Tuning the volume per atom of BN (zinc blende) by share of N replaced by As

To find the share of N replaced by As that gives BN (zinc blende) a volume per atom of 11.22 Å³ (within 0.40 Å³), we ran a series of PBEsol calculations in Quantum ESPRESSO. For this question, the choice is limited to 0, 25, 50, 75 and 100 %, since those are the only settings at which runs are possible.

We start at 100 %. This gives 13.66 Å³. Starting from an extreme setting, the first result was too high. Settings on that side are exhausted by definition, so we move inward to 50 %. The result there is 9.47 Å³. A straight line through the last two runs reaches the target at about 71 %. The nearest available setting is 75 %, which gives 11.44 Å³. That meets the target within the tolerance, which ends the search after three runs.